## Screening of crystals of space group C222 that contain silicon for a specified density of states near the Fermi level

Among 13 crystals of space group C222 that contain silicon, the crystal with a density of states near the Fermi level of 0.34 states/eV per atom, within 0.01 states/eV per atom, was searched for by calculating candidates individually with PBE in VASP.

Values of mean nearest-neighbour distance for each candidate, taken from earlier calculations, are listed below.

| candidate | mean nearest-neighbour distance (Å) |
|---|---|
| Nb2CrSi6 | 2.52 |
| Ta2VSi6 | 2.53 |
| TaW2Si6 | 2.56 |
| Hf2CoRu3Si4 | 2.45 |
| Ta2CrSi6 | 2.52 |
| Hf2CoPd3Si4 | 2.45 |
| Zr2CrSi6 | 2.55 |
| NbSi2O6 | 1.66 |
| NbMo2Si6 | 2.56 |
| Ti2CrSi6 | 2.50 |
| Hf2CoPt3Si4 | 2.45 |
| NbCr2Si6 | 2.48 |
| Ta2WSi6 | 2.56 |

The selection relied on a trend seen in earlier results for crystals of space group C222 that contain silicon, in which a larger mean nearest-neighbour distance usually accompanies a lower density of states near the Fermi level. For the first candidate, Ta2WSi6, the calculation gave 0.29 states/eV per atom. With the result below the target, the search moved to Hf2CoRu3Si4, whose mean nearest-neighbour distance is smaller at 2.45 Å, and obtained 0.45 states/eV per atom. A linear estimate based on the two latest results puts the target near a mean nearest-neighbour distance of 2.53 Å. The nearest remaining candidate is Ta2VSi6, with 2.53 Å, which yielded 0.40 states/eV per atom. Since the value was too high, Zr2CrSi6 was calculated next, its mean nearest-neighbour distance of 2.55 Å being larger. The result was 0.35 states/eV per atom. This crystal thus satisfies the target of 0.34 states/eV per atom and concludes the search.